Question: at which thickness of a film with (001) faces does the electron affinity of TiO2 (Pnma) reach 3.824 eV, within 0.008 eV? Calculations with WC in SIESTA answer it. The crystal structures were relaxed beforehand with PBEsol. Only the settings 4.5, 9, 13.5 and 18 Å are available for runs.

Starting at 13.5 Å, the result is 3.798 eV. The value is below the target, but one run cannot show the direction. At 18 Å the result is 3.797 eV. That step went the wrong way. At 4.5 Å, on the other side, the result is 4.015 eV. With the target between the results at 4.5 Å and 13.5 Å, the next setting is 9 Å, giving 3.819 eV. With 3.819 eV, the setting 9 Å meets the target of 3.824 eV.